Which of 13 crystals that contain bismuth has a formation energy of -0.3221 eV/atom, within 0.0300 eV/atom? We calculate the formation energy for one candidate at a time, with PBE+D3(BJ) in Quantum ESPRESSO 7.5.

Earlier calculations give the mean nearest-neighbour distance of each candidate:

<table>
<tr><th>candidate</th><th>structure</th><th>mean nearest-neighbour distance (Å)</th></tr>
<tr><td>BiSbSe3</td><td>C2/m</td><td>2.7147</td></tr>
<tr><td>CuBiSe2</td><td>Pmmn</td><td>2.6862</td></tr>
<tr><td>BiSb3Te3Se3</td><td>R3m</td><td>2.9474</td></tr>
<tr><td>BiSb</td><td>wurtzite</td><td>2.9735</td></tr>
<tr><td>GaBiTeSe2</td><td>R3m</td><td>2.7961</td></tr>
<tr><td>BiSb3Te6</td><td>Pm</td><td>3.0291</td></tr>
<tr><td>InBiSe3</td><td>C2/m</td><td>2.7732</td></tr>
<tr><td>Bi6TeSe5</td><td>P3m1</td><td>2.9637</td></tr>
<tr><td>BiI</td><td>CsCl type</td><td>3.4465</td></tr>
<tr><td>BiCl3</td><td>P-3</td><td>2.7319</td></tr>
<tr><td>BiI</td><td>P6_3/mmc</td><td>3.2304</td></tr>
<tr><td>Bi2Sb2Te3Se3</td><td>Pm</td><td>2.9144</td></tr>
<tr><td>AuBi2</td><td>fluorite</td><td>3.0218</td></tr>
</table>

In earlier results for crystals that contain bismuth, the formation energy mostly rises with the mean nearest-neighbour distance, so a larger mean nearest-neighbour distance points to a higher formation energy. This guides our choice.

The calculation for BiI (P6_3/mmc), the first candidate, gives 0.2655 eV/atom. This lies above the target. A crystal with a smaller mean nearest-neighbour distance comes next, namely GaBiTeSe2 (2.7961 Å), and the result is -0.3055 eV/atom. That matches -0.3221 eV/atom closely enough, and we have found our crystal.